Choosing among crystals of space group P-6m2 to match a set transverse speed of sound

We want to find, among 11 crystals of space group P-6m2, one with a transverse speed of sound of 2.77 km/s, give or take 0.09 km/s. Candidates are calculated one after another with r2SCAN in the unnamed code.

The mean nearest-neighbour distance of each candidate is already known from earlier calculations and is listed below.

```
candidate  mean nearest-neighbour distance (Å)
Zr2HfTaN4                               2.2421
CuIr3                                   2.6561
La3ScGe3                                2.9633
TaMoN2                                  2.2028
TaMo3N4                                 2.1709
TaMoC2                                  2.2122
VMo3N4                                  2.1341
Zr2TaNbN4                               2.2267
NbMo3N4                                 2.1695
Zr3HfN4                                 2.2822
HfTi2NbN4                               2.1654
```

The choice is guided by earlier results for crystals of space group P-6m2, in which candidates with a larger mean nearest-neighbour distance mostly have a lower transverse speed of sound. A first calculation, for TaMo3N4, yields a transverse speed of sound of 4.70 km/s. Since the value is too high, a crystal with a larger mean nearest-neighbour distance comes next. That is La3ScGe3, at 2.9633 Å, and it yields 2.29 km/s. Too low, then, so we look for a smaller mean nearest-neighbour distance and pick CuIr3 (2.6561 Å). The result is 2.59 km/s. The result is too low. Choosing a smaller mean nearest-neighbour distance, we take Zr3HfN4, whose mean nearest-neighbour distance is 2.2822 Å, and get 4.26 km/s. Across four runs, nothing turned up. The results and the search rule together point to a mean nearest-neighbour distance somewhere between 2.2822 Å and 2.6561 Å, and no remaining candidate has a value there. Of those calculated, CuIr3 came closest, with 2.59 km/s.